This search aimed to find, among 8 crystals of four elements, one whose minimum direct gap came within 0.10 eV of 2.85 eV. Each candidate was calculated in turn with TASK using GPAW. The crystal structures had been relaxed with PBE before these calculations were made.

The table below gives the mean atomic mass of every candidate, which was known beforehand.

| candidate | structure | mean atomic mass (u) |
|---|---|---|
| ZrHfSi2O8 | I-4m2 | 38 |
| InGe2SbTe5 | Cm | 113 |
| CaMgAsI | Pmm2 | 67 |
| Ba2HfTiO6 | Fm-3m | 60 |
| Ba2SrHf3O9 | P-3m1 | 69 |
| Zr2TiSiO8 | Cmm2 | 32 |
| LuBi2ClO4 | P4/mmm | 87 |
| Cd4TeSe2S | Pm | 96 |

Among crystals of four elements, earlier results had shown that a higher mean atomic mass was mostly accompanied by a smaller minimum direct gap. I used this to choose the next candidate.

For the first candidate, Zr2TiSiO8, the calculation gave a minimum direct gap of 3.02 eV.

To bring the value down, the search moved to a higher mean atomic mass: ZrHfSi2O8, with 38 u, gave 6.24 eV.

Contrary to the rule of thumb, ZrHfSi2O8 moved the result away from the target. The mean atomic mass evidently did not decide the outcome on its own, and the search went on. To bring the value down, the search moved to a higher mean atomic mass: LuBi2ClO4, with 87 u, gave 2.85 eV.

This crystal met the target within the tolerance, which concluded the search after three runs.